Sought: a crystal among 8 crystals of space group I-42m with a Debye temperature of 257.55 K, to within 20.00 K. Calculations use PET-OMat-S in UPET, one candidate after another. The mean atomic mass of each candidate is already known:

| candidate | mean atomic mass (u) |
|---|---|
| Li2FeSiO4 | 20.2 |
| Mg2GaCuSe4 | 62.2 |
| NaAlHg2S4 | 72.4 |
| BeAl2SiAs4 | 48.8 |
| Li3PO4 | 14.5 |
| Na3BiO4 | 42.7 |
| BeHg3O4 | 84.3 |
| NaZn2AlTe4 | 86.4 |

For crystals of space group I-42m, earlier results show that the Debye temperature is mostly lower when the mean atomic mass is higher, so the next candidate is chosen with that in mind.

The first candidate is NaAlHg2S4, and its Debye temperature comes out as 190.32 K. That is too low, so a crystal with a lower mean atomic mass comes next: Mg2GaCuSe4, with 62.2 u. It gives 258.25 K. Its result matches the target of 257.55 K within the tolerance, and the search stops after two runs.